Screening crystals that contain tin for a specified density

Among 14 crystals that contain tin, we seek a density of 4.7 g/cm³, allowing a deviation of 0.4 g/cm³. Calculations with LDA in GPAW proceed one candidate at a time.

The following table lists the mean atomic mass of each candidate, which is known beforehand.

```
candidate          mean atomic mass (u)
Au5Sn (R32)                         184
Au2SnBi (P-6m2)                     180
HfSnO3 (R3m)                         69
Au2Sn (I4/mcm)                      171
NaSn (P4/mmm)                        71
HfSnS4 (P-3m1)                       71
CdSnO3 (R-3)                         56
GeSn3Te4 (R3m)                      117
SrNiSnH (P4/nmm)                     67
Ga3Au2Ir2Sn3 (Pm)                   134
Be2SiSnN4 (I-4)                      28
AuSn2 (I4/mmm)                      145
SnF4 (I4/mmm)                        39
TiGeSn2O8 (Cmm2)                     40
```

Earlier calculations on crystals that contain tin reveal a trend: the crystals with a higher mean atomic mass mostly show a higher density as well. The search follows this trend.

1. For SnF4, our first candidate, the calculation yields 5.3 g/cm³.
2. We are above the target and move to Be2SiSnN4, whose mean atomic mass of 28 u is lower. This gives 4.9 g/cm³.

The result meets the target of 4.7 g/cm³, so this crystal is the one sought.